For InBSbP (R3m), the pressure required for a lattice parameter a of 3.880 Å within 0.006 Å is located by successive MACE-MPA-0 runs in MACE 0.3.16. Calculations are available only at the following settings: 0, 1.5, 3 and 6 GPa.

An initial run at 0 GPa gives 3.898 Å.

The current value is too high. Since pressure usually shortens the lattice parameters, the next run uses 1.5 GPa and gives 3.868 Å. Neither 0 GPa nor 1.5 GPa, two neighbouring settings whose results enclose the target of 3.880 Å, comes within the tolerance. 1.5 GPa is closest, with 3.868 Å. By linear interpolation, the target would be reached at about 0.9 GPa.